**Screening crystals of space group I-4 by band gap**

Which of 12 crystals of space group I-4 has a band gap of 1.0 eV, within 0.1 eV? Each candidate is calculated in turn. The calculations use LAK in VASP. Relaxation of the structures was done first, with r2SCAN.

Each candidate's mean atomic mass is given in the following table.

<table>
<tr><th>candidate</th><th>mean atomic mass (u)</th></tr>
<tr><td>In4As2PN</td><td>81.8</td></tr>
<tr><td>Al4As2PN</td><td>37.8</td></tr>
<tr><td>AlTlCdTe4</td><td>122.0</td></tr>
<tr><td>Al4GaP5</td><td>33.3</td></tr>
<tr><td>InAu2BSe4</td><td>104.4</td></tr>
<tr><td>BaCaGe2H4O8</td><td>28.4</td></tr>
<tr><td>Zr2NbVO8</td><td>37.9</td></tr>
<tr><td>Sn9C</td><td>108.0</td></tr>
<tr><td>KGa2AuTe4</td><td>110.7</td></tr>
<tr><td>Cu2GePbS4</td><td>66.9</td></tr>
<tr><td>Mg4HgTe5</td><td>93.6</td></tr>
<tr><td>InAgAuBSe4</td><td>93.3</td></tr>
</table>

Earlier results for crystals of space group I-4 show a trend. Those with a higher mean atomic mass mostly have a smaller band gap. This guides the choice. The rule applies only to crystals of space group I-4. First candidate: InAgAuBSe4. The calculation gives 0.8 eV. That is too low. The next candidate has a lower mean atomic mass. It is Cu2GePbS4, with a mean atomic mass of 66.9 u. It gives 1.1 eV. The match is found. The search ends here, after two runs.